At which share of Sn replaced by Ti does the volume per atom of SnO2 (Pa-3) come to 10.223 Å³, within 0.080 Å³? Calculations with MACE-MPA-0 in MACE give the answer. Calculations are available only at the following settings: 0, 25, 50, 75 and 100 %.

The search begins with a run at 50 %. The result is 10.655 Å³. Too high. Since one point says nothing about the direction, we make a second run at 100 %, which gives 9.812 Å³. A straight line through the two latest points meets the target at roughly 76 %, so the next run is at the nearest available setting, 75 %. It yields 10.249 Å³. That is close enough to the target of 10.223 Å³, and the search ends after three runs.